## Tuning the band gap of BeO (P4_2/mnm) by thickness of a film with (100) faces

At what thickness of a film with (100) faces does BeO (P4_2/mnm) have a band gap of 5.36 eV, within 0.02 eV? PBE runs in VASP are used to find out. Runs are possible only at 4.6, 7, 9.3 and 11.6 Å.

Starting at 11.6 Å yields 5.75 eV. Already at an end of the range, the first run gave a value that is too high. That leaves settings on one side only. Next is 9.3 Å, which gives 5.71 eV. That step moved toward the target, not far enough. A run at 7 Å yields 5.70 eV. Going the same way, the search continues at 4.6 Å. Result: 5.37 eV. With 5.37 eV, the run at 4.6 Å meets the target. This took four runs in all.